Find the thickness of a film with (010) faces for which the band gap of Zn4SeS3 (Cm) equals 2.414 eV, within 0.030 eV. The calculations use PBEsol and run in VASP 6.6.1. Only the following settings can be computed: 3.8, 5.8, 7.7 and 9.6 Å.

Start with 3.8 Å. The calculation returns 3.051 eV. Step 2. The value from the first run is too high. That run used an end setting, so all remaining settings lie on one side of it. We take 7.7 Å next. The result is 2.548 eV. The last step went the right way, but not far enough. So the next run is at 9.6 Å, further on. It gives 2.424 eV. The target of 2.414 eV is reached within the tolerance. The search ends after three runs.

We now collect the runs in one table. They appear in the order in which they were made.

| thickness (Å) | band gap (eV) |
|---|---|
| 3.8 | 3.051 |
| 7.7 | 2.548 |
| 9.6 | 2.424 |